## Tuning the volume per atom of MoSe2 (R3m) through the share of Se replaced by S

Sought is the share of Se replaced by S at which MoSe2 (R3m) has a volume per atom of 17.6 Å³ (within 0.1 Å³). Calculations with PBE+D3(BJ) in GPAW 26.7.0 are used for this. Only the settings 0, 16.7, 66.7, 83.3 and 100 % can be used for the runs.

A starting run at 100 % yields 17.2 Å³. Too low a value was returned by the first run, made at an extreme setting. This left settings on a single side, of which 66.7 % was taken next. It gave 18.1 Å³. A straight line through the last two runs reaches the target at about 85 %. The nearest available setting, 83.3 %, gives 17.6 Å³. The target of 17.6 Å³ is reached within the tolerance. No further settings were tried.